## Screening of indium-doped crystals for a specified maximum gap near the Fermi level

We require a crystal, from 16 indium-doped crystals, whose maximum gap near the Fermi level is 0.56 eV (tolerance 0.10 eV). Each candidate is calculated in turn with VASP 6.6.1 at the PBEsol level. Values of distance to the site's neighbours from earlier calculations are available for all candidates and are given here.

<table>
<tr><th>candidate</th><th>crystal structure</th><th>defect</th><th>mean distance to neighbours (Å)</th></tr>
<tr><td>MgSe2O5</td><td>Pbcn</td><td>In-doped, cell of 32 atoms</td><td>2.052</td></tr>
<tr><td>CdSiAs2</td><td>I-42d</td><td>In-doped, cell of 32 atoms</td><td>2.660</td></tr>
<tr><td>Mg2TiSiO6</td><td>R3</td><td>In-doped, cell of 40 atoms</td><td>2.127</td></tr>
<tr><td>KAlSiO4</td><td>P31c</td><td>In-doped, cell of 42 atoms</td><td>2.009</td></tr>
<tr><td>GeSn3O8</td><td>P2/m</td><td>In-doped, cell of 24 atoms</td><td>2.130</td></tr>
<tr><td>Mg5ZnO6</td><td>C2/m</td><td>In-doped, cell of 24 atoms</td><td>2.241</td></tr>
<tr><td>RbCdF3</td><td>cubic perovskite</td><td>In-doped, cell of 35 atoms</td><td>2.129</td></tr>
<tr><td>AlAgO2</td><td>P6_3/mmc</td><td>In-doped, cell of 32 atoms</td><td>2.103</td></tr>
<tr><td>NaLiGeTeO6</td><td>R3</td><td>In-doped, cell of 40 atoms</td><td>2.142</td></tr>
<tr><td>Zn2SeS</td><td>P3m1</td><td>In-doped, cell of 36 atoms</td><td>2.622</td></tr>
<tr><td>Mg2ZnCdO4</td><td>Amm2</td><td>In-doped, cell of 32 atoms</td><td>2.107</td></tr>
<tr><td>TiO2</td><td>P4_2/mnm</td><td>In-doped, +1.2% biaxial strain in the (001) plane, cell of 24 atoms</td><td>2.130</td></tr>
<tr><td>ZnSe</td><td>P6_3mc</td><td>In-doped, cell of 36 atoms</td><td>2.681</td></tr>
<tr><td>Cu2HgSiS4</td><td>Pmn2_1</td><td>In-doped, cell of 32 atoms</td><td>2.632</td></tr>
<tr><td>CdTe</td><td>wurtzite</td><td>In-doped, cell of 36 atoms</td><td>2.895</td></tr>
<tr><td>Zn2CdS3</td><td>P3m1</td><td>In-doped, cell of 36 atoms</td><td>2.541</td></tr>
</table>

In indium-doped crystals, earlier calculations show the maximum gap near the Fermi level tending to be smaller when the distance to the site's neighbours is larger. Candidates are chosen with this in mind.

In-doped KAlSiO4 was calculated first and gives 3.98 eV. Being too high, this points towards a larger distance to the site's neighbours. The candidate In-doped CdTe, with a distance to the site's neighbours of 2.895 Å, gives 0.53 eV. This is the crystal sought, and the search ends after two runs.